# Finding the pressure that gives AlGaIn4As6 (Cm) a specified minimum direct gap

The task is to find the pressure at which the minimum direct gap of AlGaIn4As6 (Cm) reaches 0.484 eV, within 0.020 eV. This is answered by calculations with RPBE in GPAW. Before these calculations, the structures were relaxed with r2SCAN. Runs are possible at 0, 1, 2, 3 and 4 GPa, and at no intermediate or other setting.

A first run is made at 2 GPa. It gives 0.321 eV. This value is too low. Since a single run does not show in which direction to move, a second run is made at 1 GPa. It gives 0.238 eV. The straight line through the two most recent results meets the target at roughly 4.0 GPa. At 4 GPa, the nearest setting available, the result is 0.473 eV. The target is thus met within the tolerance, and the search concludes after three runs.